## Setting the product of resistivity and mean free path of MgB2 (P6/mmm) through the pressure

The task was to find, by calculation with r2SCAN in the unnamed plane-wave code, the pressure at which MgB2 (P6/mmm) has a product of resistivity and mean free path of 8.476 ×10⁻¹⁶ Ω m² within 0.040 ×10⁻¹⁶ Ω m². I should say that runs are possible at 0, 5, 10 and 20 GPa and at nothing in between.

The first run was at 0 GPa, with a result of 9.319 ×10⁻¹⁶ Ω m². Next comes 5 GPa, with a result of 9.108 ×10⁻¹⁶ Ω m². The reason for this choice is that the first run, at an end of the available settings, gave a value that was too high, which leaves only one side open. A straight line through the last two runs reaches the target at about 20.0 GPa. The nearest setting available is 20 GPa, which gave 8.460 ×10⁻¹⁶ Ω m². That meets the target within the tolerance, so there was no need to go further. In all, the search used three runs.

Here are all the runs described above, in the order I made them.

| pressure (GPa) | resistivity × mean free path (×10⁻¹⁶ Ω m²) |
|---|---|
| 0 | 9.319 |
| 5 | 9.108 |
| 20 | 8.460 |